We look for a crystal with a substitution energy of 2.3 eV, within 0.3 eV, among 12 nitrogen-doped crystals. Each candidate is calculated separately with PBE, using VASP 6.6.1.

For each candidate, the change in volume per atom has been computed before. The following table lists these values.

| candidate | crystal structure | defect | change in volume (%) |
|---|---|---|---|
| RuWO4 | Cmmm | N-doped, −2% biaxial strain in the (010) plane, cell of 24 atoms | 0.00 |
| TiSiC2 | P3m1 | N-doped, cell of 48 atoms | -0.40 |
| TaNbO5 | P2/m | N-doped, cell of 28 atoms | 0.57 |
| ZnCdO2 | R3m | N-doped, cell of 28 atoms | 0.05 |
| Ba2LaTaCu2O8 | P4/mmm | N-doped, cell of 28 atoms | -0.57 |
| Si3SnC4 | P-43m | N-doped, cell of 32 atoms | -0.45 |
| TaSiC2 | P-4m2 | N-doped, cell of 32 atoms | -0.89 |
| TaNb3O8 | Cmmm | N-doped, cell of 24 atoms | 0.18 |
| Zr2CS | P6_3/mmc | N-doped, cell of 32 atoms | -0.40 |
| ZnBe3O4 | Amm2 | N-doped, cell of 32 atoms | 0.98 |
| AlGa2AsP2 | Imm2 | N-doped, cell of 30 atoms | -3.94 |
| ZrTi3O8 | C222 | N-doped, cell of 36 atoms | 0.37 |

Earlier results for nitrogen-doped crystals show that those with a larger change in volume per atom mostly have a higher substitution energy. This trend guides the choice of the next candidate.

The first calculation, for N-doped TaNbO5, yields a substitution energy of 4.6 eV. The value is above the target. The next candidate therefore has a smaller change in volume per atom: N-doped TiSiC2, at -0.40 %, gives -2.7 eV. A straight line through the last two results puts the target at a change in volume per atom of about 0.26 %. Of the candidates left, N-doped TaNb3O8 (0.18 %) comes nearest, and it gave 2.5 eV. This crystal meets the requirement, and the search is complete after three runs.